At which share of Ti replaced by Ta does the Grüneisen parameter of TiB2 (P6/mmm) come to 1.40, within 0.04? We settle this by calculations with PET-OMAD-S in UPET 0.3.1. Calculations are available only at the following settings: 0, 33.3, 66.7 and 100 %.

Starting at 66.7 %, the result is 1.70. The value is above the target, but a single run does not show the direction, so we try 100 % next and obtain 2.11. Drawing a straight line through the two most recent results, the target lies at roughly 42 %. At the nearest setting, 33.3 %, the result is 1.49. That moved in the right direction without reaching the target. A run further on, at 0 %, gives 1.38. This is close enough to 1.40 to end the search, which took four runs in total. Exactly 1.40 would correspond, by interpolation between the runs, to about 6.1 %.